**Matching a target net spin moment per atom within a set of crystals that contain thorium**

We want to find, among 13 crystals that contain thorium, one with a net spin moment per atom of 0.907 μB (within 0.090 μB). Each candidate is calculated in turn using PBEsol in VASP 6.6.1.

For each candidate we already have the density of states near the Fermi level from earlier calculations:

\begin{tabular}{lrr}
\hline
candidate & structure & DOS within 0.2 eV of the Fermi level (states/eV per atom) \\
\hline
ThGd & CsCl type & 1.897 \\
ThMn2Ge2 & I4/mmm & 0.521 \\
ThCr2Si2 & I4/mmm & 0.860 \\
ThFe2 & cubic Laves & 1.353 \\
ThCo2Sn2 & P4/nmm & 0.891 \\
ThMn2Si2 & I4/mmm & 0.640 \\
ThCr2Ge2 & I4/mmm & 0.686 \\
ThNi5 & P6/mmm & 1.082 \\
ThCo2As2 & P4/nmm & 0.417 \\
ThCo2Si2 & I4/mmm & 0.744 \\
ThCrSe3 & Cmcm & 0.547 \\
ThCo5 & P6/mmm & 1.530 \\
ThDy & CsCl type & 4.043 \\
\hline
\end{tabular}

Earlier results show that, for crystals that contain thorium, those with a higher density of states near the Fermi level mostly have a larger net spin moment per atom. The choice of candidates follows this.

First up is ThCr2Si2, and its net spin moment per atom is 0.000 μB.

The value is below the target. A crystal with a higher density of states near the Fermi level is needed, so I took ThCo5 (density of states near the Fermi level of 1.530 states/eV per atom), and it gives 1.001 μB.

The linear estimate from the last two results is a density of states near the Fermi level of roughly 1.467 states/eV per atom. ThFe2, with 1.353 states/eV per atom, is the closest of those left, and its result is 0.969 μB.

That is within tolerance, so this crystal is the answer to the search.